Finding the biaxial strain in the (001) plane that gives NiS (rock salt) a target density

At which biaxial strain in the (001) plane does the density of NiS (rock salt) come to 5.70 g/cm³, within 0.01 g/cm³? We answer this with calculations using revPBE in SIESTA 5.4.2. The setup permits runs at -1, -0.5, 0, +0.5 and +1 %. No intermediate or further settings enter the calculation.

We start at 0 % and obtain 5.62 g/cm³. The current value is too low. Since stretching a crystal usually lowers its density, the search moves to -1 %, which gives 5.70 g/cm³. That meets the tolerance, so no further run is needed.